Progress report: searching crystals with the Heusler structure for a chosen density of states near the Fermi level

The question is which of 8 crystals with the Heusler structure has a density of states near the Fermi level of 0.30 states/eV per atom, within 0.03 states/eV per atom. We calculate the density of states near the Fermi level with PBE in CP2K 2026.2, one candidate at a time. Before these calculations, the structures had already been relaxed with r2SCAN.

The following table lists the mean atomic mass of each candidate, known before the search.

```
candidate  mean atomic mass (u)
TiTaCu2                      89
TiTaMo2                     105
AlCu2Ru                      64
TiZnPt2                     126
TiZnAg2                      82
ZrAlCu2                      61
AlCu2Pt                      87
TiTaNb2                     104
```

We let earlier results guide the search. For crystals with the Heusler structure, those with a higher mean atomic mass have mostly shown a higher density of states near the Fermi level.

1. The search begins with AlCu2Ru, with a density of states near the Fermi level of 0.62 states/eV per atom.
2. The target lies lower, so we went to a crystal with a lower mean atomic mass: ZrAlCu2, at 61 u, which gives 0.31 states/eV per atom.

This is within the tolerance, so this crystal is the one sought.